Calculations with PET-MAD-S 1.6 in UPET 0.3.1 determine at which share of In replaced by Al the mean nearest-neighbour distance of GaIn3Sb2As2 (Pmm2) reaches 2.566 Å, to within 0.006 Å. Only the settings 0, 33.3, 66.7 and 100 % can be computed.

The first run, at 100 %, gives 2.533 Å.

Starting from an end of the range gave a value that was too low. All remaining settings lie on one side, and 33.3 % is next. The result is 2.583 Å.

Drawing a straight line through the last two points puts the target near 56 %. At 66.7 %, the nearest available setting, the value is 2.554 Å.

The search ends without a match. The neighbouring settings 33.3 % and 66.7 % give results on either side of 2.566 Å, both outside the tolerance. 66.7 % comes closest, with 2.554 Å. Linear interpolation puts the target at about 53 %.